Take 13 crystals that contain silver. We look for a minimum direct gap of 2.886 eV, with a tolerance of 0.090 eV. We calculate one crystal after another with HSE06@PBE in GPAW. The structures were relaxed beforehand. That was done with r2SCAN.

Each candidate comes with a known mean atomic mass. The table shows these values.

| candidate | structure | mean atomic mass (u) |
|---|---|---|
| K2AgSbI6 | Fm-3m | 106.9 |
| KAgO | I4/mmm | 54.3 |
| NaAgSe | I4/mmm | 69.9 |
| AgNbO3 | R-3 | 49.8 |
| Zr2AlAgO6 | Pmm2 | 41.3 |
| SrAg2O2 | I4_1/amd | 67.1 |
| Cs2K3AgTeO2 | P-4m2 | 72.3 |
| Ag4WO4 | I4/mmm | 75.5 |
| AlAgMo2O8 | P2/c | 37.9 |
| Rb5AgTe3 | P-62m | 102.0 |
| Ag3PS3 | R3c | 64.4 |
| TaNbAg2O6 | R3 | 58.6 |
| Cs2AgSbCl6 | Fm-3m | 70.8 |

Earlier results give us a hint for crystals that contain silver. Those with a higher mean atomic mass mostly have a smaller minimum direct gap. We let this guide the choice.

Take AlAgMo2O8 first. It gives 3.767 eV. Above target. We go to TaNbAg2O6, with its higher mean atomic mass of 58.6 u, and get 3.993 eV. The rule of thumb fails for TaNbAg2O6. Its result is further from the target. The mean atomic mass is only part of the picture. Since the value was too high, I went for Cs2K3AgTeO2, with a higher mean atomic mass of 72.3 u. It came out at 2.593 eV. Fit a line through the two latest results. It suggests a mean atomic mass of roughly 69.4 u. Among the rest, NaAgSe is closest with 69.9 u. That gives 2.930 eV. That is close enough to the target. This crystal is the one, and it took four runs to find.